Goal: find one of 9 crystals that contain scandium with an elastic constant C12 of 126.2 GPa, within 4.0 GPa. Candidates are calculated one by one with PET-OMAD-S in UPET. The table lists the volume per atom of each candidate from earlier calculations.

```
candidate  structure  volume per atom (Å³)
ScH2Cl        P6/mmm                13.058
YScAl2N4        R-3m                10.470
Sc2GeS4        I-4m2                19.921
Sc5AlN6         P31m                12.611
Sc6CdB2Sb     P4/mmm                19.557
CaSc2Si2        P4mm                28.903
YSc3InN5         R3m                12.032
YSc4N5        I4/mmm                11.837
Sc6AlB2Sb     P4/mmm                19.318
```

The choice follows a trend seen in earlier results for crystals that contain scandium. When the volume per atom is larger, the elastic constant C12 is mostly lower.

1. We start with CaSc2Si2. It gives 2.3 GPa.
2. Below the target, so we move to a smaller volume per atom. Sc6AlB2Sb has 19.318 Å³ and gives 26.9 GPa.
3. Too low. We pick a candidate with a smaller volume per atom, YSc4N5 (11.837 Å³). The result is 89.8 GPa.
4. This is too low. So a crystal with a smaller volume per atom is next: YScAl2N4, with 10.470 Å³. It gives 134.0 GPa.

After four runs, the search stopped without a hit. The expected range for the volume per atom is 10.470 Å³ to 11.837 Å³. This follows from the results and the rule used to pick candidates. No untried candidate is inside this range. The best result was 134.0 GPa, for YScAl2N4.